Calculations with PBE in VASP were run one candidate at a time to find which of 12 films with (001) faces gives an electron affinity of 4.4 eV within 0.2 eV. From earlier calculations, the band gap was available for every candidate:

| candidate | crystal structure | film | band gap (eV) |
|---|---|---|---|
| CsAlBr4(001) | Pnma | 15.4 Å | 4.140 |
| GeO2(001) | rutile | 4.4 Å | 0.576 |
| In2WO6(001) | P4_2/mnm | 19.3 Å | 1.275 |
| SnF2(001) | P4_12_12 | 19.3 Å | 3.331 |
| TiWO4(001) | P2/c | 4.9 Å | 0.940 |
| CsI3(001) | Pnma | 10.5 Å | 1.954 |
| ZnSnO3(001) | C2/m | 7.6 Å | 1.677 |
| TiO2(001) | I4_1/amd | 9.7 Å | 1.457 |
| TiNbO4(001) | P2_1/c | 5.1 Å | 0.148 |
| NaLuO2(001) | I4_1/amd | 10.1 Å | 2.872 |
| AlN(001) | rock salt | 10.1 Å | 3.319 |
| Ba2TiO4(001) | I4/mmm | 20.2 Å | 1.813 |

Earlier results for films with (001) faces showed that those with a larger band gap mostly had a smaller electron affinity. This trend was used to choose the next candidate.

In2WO6(001) was calculated first. Its electron affinity came out at 3.5 eV.

To bring the value up, a smaller band gap was needed. GeO2(001), at 0.576 eV, was calculated and returned 6.4 eV.

A straight-line estimate through the two latest results pointed to a band gap near 1.058 eV. Among the candidates left, TiWO4(001) (0.940 eV) was closest. Its result was 4.4 eV.

This crystal satisfied the criterion, and the search was closed.